# Dependence of the density of Mg2SiO4 (I4/mmm) on the pressure and choice of a working point

We look for the pressure that brings the density of Mg2SiO4 (I4/mmm) to 3.715 g/cm³ within 0.009 g/cm³, calculating with PBE+D3(BJ) in VASP 6.6.1. We can perform runs at 0, 2.5, 5 and 10 GPa, but at no other settings.

We begin at 0 GPa, which yields 3.651 g/cm³.

Because pressure raises the density, a result that is too low tells us which side to search next. The protocol takes 5 GPa and obtains 3.741 g/cm³.

A straight line through the last two runs reaches the target at about 3.6 GPa. The nearest available setting is 2.5 GPa, which gives 3.697 g/cm³.

Settings 2.5 GPa and 5 GPa are adjacent, and their results enclose the target of 3.715 g/cm³. Both miss it by more than the tolerance. The best available choice is 2.5 GPa, which gives 3.697 g/cm³. A straight line between the two points crosses the target near 3.5 GPa.